**Finding a crystal with a wanted effective electron mass among crystals that contain zinc**

Among 11 crystals that contain zinc, which has an effective electron mass of 0.05 mₑ? We accept a deviation of 0.01 mₑ. The effective electron mass comes from r2SCAN+D3(BJ) calculations in the unnamed code, one candidate at a time.

The band gap of every candidate is known from earlier calculations. The table lists them.

```
candidate             band gap (eV)
ZnIn2SiO6 (I4/m)               1.24
Zn2AlAgS4 (I-42m)              2.49
Zn3CdO4 (Amm2)                 0.76
Zn3Hg3Te2Se3S (P31m)           0.41
Sc3ZnGaCdO8 (R3m)              3.33
HfZnF6 (R-3)                   6.90
ScZn3InO6 (R3m)                1.86
ZnAg2SiS4 (Pmn2_1)             1.91
Zn4CdTe4Se (Imm2)              1.60
BaSrZn2S2O2 (Amm2)             2.77
ZnCd3TeSe3 (R3m)               1.09
```

Among crystals that contain zinc, those with a larger band gap mostly have a larger effective electron mass, according to earlier results. The search follows this.

Starting with Zn3CdO4, we obtain 0.16 mₑ.

The value is too high. Next comes Zn3Hg3Te2Se3S, whose band gap is smaller, at 0.41 eV. It gives 0.05 mₑ.

That matches the target of 0.05 mₑ. The search ends here.